I searched for the biaxial strain in the (0001) plane at which the Fermi velocity of Hg2AsF (P-6m2) comes to 6.07 ×10⁵ m/s, with a tolerance of 0.02 ×10⁵ m/s, running PBE+D3(BJ) in GPAW 26.7.0. For the structures I used PBE relaxations done in advance, with a different method from the one used here. My runs are limited to -1.5, -0.75, 0, +0.75 and +1.5 %, with nothing in between.

At 0 % the first calculation gives 5.96 ×10⁵ m/s.

That is too low, and one run doesn't tell me which way to go, so I made a second run at +0.75 %. It gives 5.85 ×10⁵ m/s.

A straight line through the last two runs reaches the target at about −0.75 %. The nearest setting I can use is −0.75 %, which gives 6.07 ×10⁵ m/s.

That is within the tolerance, so I stopped there.